## On the pressure required for a given volume per atom of Na6CdSn2 (C2/m)

The aim is to find the pressure at which the volume per atom of Na6CdSn2 (C2/m) equals 24.1 Å³, within a tolerance of 0.3 Å³. The calculations use PBEsol in VASP 6.6.1. The set of settings at which calculations were possible is limited to 0, 2, 4 and 6 GPa.

The first calculation, at 0 GPa, gives 28.4 Å³.

At this stage the result is too high. It is known that pressure lowers the volume per atom, and the search therefore moves to 4 GPa. This setting gives 24.1 Å³. With this result inside the tolerance, the search is complete after two runs.